This search covers 14 crystals of space group P3m1. The target is a volume per atom of 19.251 Å³, within 0.600 Å³. rev-vdW-DF2 calculations in CP2K 2026.2 are run for one candidate at a time. For every candidate, the mean atomic mass is known in advance. It is listed below.

\begin{tabular}{lr}
\hline
candidate & mean atomic mass (u) \\
\hline
ZnCdTe2 & 108 \\
Re4Te5S3 & 123 \\
PdWSeS3 & 78 \\
GeSnPbC & 103 \\
W3MoSe6S2 & 99 \\
AlGe2SbTe5 & 104 \\
Si6GeC5 & 25 \\
WMoTeSe3 & 107 \\
CaAlSiH & 24 \\
HfTeS & 113 \\
HfSi2Te8C & 106 \\
NbGe2AsTe5 & 106 \\
SnTeS & 93 \\
HgCdSe2 & 118 \\
\hline
\end{tabular}

Among crystals of space group P3m1, a higher mean atomic mass mostly goes with a larger volume per atom. The search uses this rule to choose the next candidate.

Candidate one is Re4Te5S3. Its calculated volume per atom is 21.982 Å³.

This is too high. A crystal with a lower mean atomic mass is next: HfTeS, with 113 u. It gives 26.227 Å³.

The result for HfTeS moved away from the target, against the rule of thumb. So mean atomic mass is not all that counts. As the result exceeds the target, the next candidate should have a lower mean atomic mass. W3MoSe6S2, with 99 u, yields 20.140 Å³.

From a linear estimate through the last two points, the target lies at a mean atomic mass of about 97 u. SnTeS, at 93 u, comes closest and returns 27.894 Å³.

For SnTeS, the result went the wrong way. The mean atomic mass alone does not determine the outcome. Since the result exceeds the target, the next candidate has a lower mean atomic mass. We take PdWSeS3 (78 u) and find 19.317 Å³.

This matches the target of 19.251 Å³ within the tolerance. It is the crystal that was sought.